Finding a crystal with a wanted longitudinal speed of sound among crystals of space group Fm-3m

Sought: a crystal among 11 crystals of space group Fm-3m with a longitudinal speed of sound of 6.4 km/s, to within 0.1 km/s. Calculations use rigid-ion Morse in LAMMPS 22 Jul 2025, one candidate after another.

Already available for each candidate is its mean atomic mass, as follows.

| candidate | mean atomic mass (u) |
|---|---|
| SrCaSn2O6 | 46.1 |
| Ca6GeO8 | 29.4 |
| BaCaSn2O6 | 51.1 |
| Ca2TiSnO6 | 34.3 |
| BaSrTi2O6 | 41.7 |
| Ba2TiSnO6 | 53.7 |
| BaCaTi2O6 | 36.9 |
| Ba2ZrTiO6 | 51.0 |
| BaSrGe2O6 | 46.6 |
| BaSrZr2O6 | 50.3 |
| SrMgTi2O6 | 30.4 |

Within crystals of space group Fm-3m, mean atomic mass and longitudinal speed of sound mostly move in opposite directions in earlier results, with a higher mean atomic mass giving a lower longitudinal speed of sound. This guides which candidate comes next.

Calculated first, BaSrZr2O6 gives a longitudinal speed of sound of 7.4 km/s. Too high, so the search moves to a higher mean atomic mass. Ba2TiSnO6, at 53.7 u, gives 6.4 km/s. Its result matches the target of 6.4 km/s within the tolerance, and the search stops after two runs.